# Matching a wanted formation energy among crystals that contain platinum

In this exercise we look among 13 crystals that contain platinum for one with a formation energy of -1.29 eV/atom, within 0.04 eV/atom. The formation energy is calculated for one candidate at a time with PBEsol in Quantum ESPRESSO. The following table shows the volume per atom for each candidate, as obtained in earlier calculations.

```json
[
  {"candidate": "Fe5Co6CuPt2 (P4mm)", "volume per atom (Å³)": 11.560},
  {"candidate": "Pt2SiGe (P4mm)", "volume per atom (Å³)": 14.990},
  {"candidate": "ZrPtSi2 (Pmc2_1)", "volume per atom (Å³)": 16.151},
  {"candidate": "ZnAu5Pt6 (P-6m2)", "volume per atom (Å³)": 15.637},
  {"candidate": "K2PtCl6 (Fm-3m)", "volume per atom (Å³)": 25.282},
  {"candidate": "Ni5Pt (C2/m)", "volume per atom (Å³)": 11.316},
  {"candidate": "Zr2NiPt (Amm2)", "volume per atom (Å³)": 17.517},
  {"candidate": "AuPt (P4/mmm)", "volume per atom (Å³)": 15.942},
  {"candidate": "Ni3PtGe4 (P4/mmm)", "volume per atom (Å³)": 13.313},
  {"candidate": "CoCuPt (half-Heusler)", "volume per atom (Å³)": 14.279},
  {"candidate": "CoPtSi2 (P4/mmm)", "volume per atom (Å³)": 12.214},
  {"candidate": "VPt3 (Cu3Au type)", "volume per atom (Å³)": 14.434},
  {"candidate": "Sc3NiPt2 (P-3m1)", "volume per atom (Å³)": 16.656}
]
```

Among crystals that contain platinum, earlier results show that the formation energy is mostly lower when the volume per atom is larger, which gives us a sensible order in which to test the candidates.

We begin the search with CoPtSi2, obtaining a formation energy of -0.34 eV/atom. Too high. A crystal with a larger volume per atom should bring us closer, so we try Zr2NiPt with 17.517 Å³, which gives -0.77 eV/atom. A straight line through the last two results puts the target at a volume per atom of about 23.930 Å³. Of the candidates left, K2PtCl6 is closest, at 25.282 Å³. It gives -1.29 eV/atom. With this result the search is over, because this crystal is the one being sought.